# Target volume per atom of Si2Ge3SnN8 (Pm): determination of the biaxial strain in the (001) plane

Calculations with PBE in VASP determine the biaxial strain in the (001) plane at which the volume per atom of Si2Ge3SnN8 (Pm) comes to 13.017 Å³, within 0.020 Å³. The choice of setting is restricted to 0, +1.2, +2.4 and +3.6 %.

A first run at 0 % yields 12.557 Å³. With the value too low and given that stretching a crystal usually gives it more volume, the next run uses +1.2 %. It gives 12.760 Å³. By a straight line through the last two results, the target lies at about +2.7 %. Run at the nearest setting, +2.4 %: 12.948 Å³. Moving further in the same direction, a run at +3.6 % gives 13.056 Å³. No setting meets the tolerance. The target 13.017 Å³ lies between the results for +2.4 % and +3.6 %, but neither is close enough. The nearest is +3.6 %, with 13.056 Å³. Linear interpolation reaches the target at about +3.2 %.

Below, the same runs appear in the order in which they were carried out.

```
strain (%)  volume per atom (Å³)
0                         12.557
1.2                       12.760
2.4                       12.948
3.6                       13.056
```